**Locating the share of Nb replaced by Mo at which Nb2SeS3 (single layer) attains a given mean nearest-neighbour distance**

This section reports on a search for the share of Nb replaced by Mo at which Nb2SeS3 (single layer) attains a mean nearest-neighbour distance of 2.5048 Å, with a tolerance of 0.0030 Å. All runs use SevenNet-0 in SevenNet. The available settings are limited to 0, 25, 50, 75 and 100 %, and calculations at intermediate values are not possible.

The initial run was made at 75 % and produced 2.4456 Å.

As the value is too low and the direction of the dependence is not yet known, a second run followed at 50 %, with the result 2.4563 Å.

As the last step did not go far enough, though in the right direction, the next setting was 0 %. It produced 2.5040 Å.

The result is within the tolerance, so no further runs are required.